In this section, 8 crystals that contain carbon were searched for one with a formation energy of 0.44 eV/atom to within 0.05 eV/atom. The runs were made one after another with r2SCAN in GPAW. The table below lists the mean nearest-neighbour distance of the candidates, taken from earlier calculations.

| candidate | mean nearest-neighbour distance (Å) |
|---|---|
| RuMoCN (P3m1) | 2.0970 |
| V2PC (P6_3/mmc) | 2.1590 |
| SiC (rock salt) | 2.0212 |
| W2C (CdI2 type) | 2.1196 |
| SrLi4CS (P-6m2) | 2.2720 |
| NbVC2 (P-6) | 2.0639 |
| Ta3NbC4 (Pmmm) | 2.2220 |
| Ge4SnC (P2_1) | 2.1904 |

Earlier results for crystals that contain carbon had shown that those with a larger mean nearest-neighbour distance mostly had a lower formation energy, and this guided the choice.

Starting with SrLi4CS, the calculation gave −0.23 eV/atom. As the value was below the target, SiC was calculated next, having a smaller mean nearest-neighbour distance, 2.0212 Å. It gave 0.52 eV/atom. By a linear estimate through the last two results, the target lay at a mean nearest-neighbour distance of about 2.0480 Å. Of those not yet calculated, NbVC2, at 2.0639 Å, came closest. It gave −0.09 eV/atom. The search concluded after three runs without identifying the crystal. The interval from 2.0212 Å to 2.0639 Å was where its mean nearest-neighbour distance should have fallen, as judged from the results and the rule that had directed the search. None of the untried candidates had a value in that range. The closest value recorded was 0.52 eV/atom, belonging to SiC.